A crystal with an ionisation energy of 4.519 eV (tolerance 0.090 eV) is sought among 9 films with (001) faces. Each candidate is calculated in turn, using LDA in Quantum ESPRESSO. Values of mean nearest-neighbour distance for the candidates are known from earlier calculations and are given in the following table.

| candidate | crystal structure | film | mean nearest-neighbour distance (Å) |
|---|---|---|---|
| TiO2(001) | P4_2/mnm | 4.4 Å | 1.848 |
| WPbO4(001) | I4_1/a | 5.8 Å | 1.921 |
| Sc2AlN3(001) | Cmcm | 8.7 Å | 2.064 |
| SrS(001) | rock salt | 14.8 Å | 2.924 |
| MgO(001) | – | 8 Å, Mg at the surface | 2.074 |
| AlGaO3(001) | C2/m | 11.0 Å | 1.828 |
| ZrSO(001) | P2_13 | 11.3 Å | 2.166 |
| PbS(001) | rock salt | 5.9 Å | 2.641 |
| Al2O3(001) | C2/m | 5.4 Å | 1.739 |

For films with (001) faces, a larger mean nearest-neighbour distance has mostly been found together with a lower ionisation energy in earlier results. The next candidate was selected on this basis.

1. For MgO(001), taken first, the ionisation energy is found to be 5.527 eV.
2. The value exceeds the target. A larger mean nearest-neighbour distance is chosen, that of PbS(001) (2.641 Å), giving 4.577 eV.

PbS(001) meets the target with 4.577 eV, after two runs.